To see at which biaxial strain in the (110) plane Hf4Co7Ge6 (Im-3m) attains a volume per atom of 14.568 Å³, within 0.050 Å³, we run a sequence of calculations with PET-OMat-S in UPET. The calculations are limited to a fixed set of settings, namely -2.4, -1.2, 0, +1.2 and +2.4 %, and no values in between are available.

Starting at 0 %, we find 14.179 Å³. The value so far is too low. Since stretching a crystal usually gives it more volume, the next setting should lie on the side this indicates, and so we take +2.4 %, which gives 14.655 Å³. The target is enclosed by the runs at 0 % and +2.4 %. A run at +1.2 %, between the two, gives 14.414 Å³. No available setting meets the tolerance. The target of 14.568 Å³ lies between the results for the neighbouring settings +1.2 % and +2.4 %, yet both miss it by too much. The nearest is +2.4 %, with 14.655 Å³, and linear interpolation places the target at roughly +2.0 %.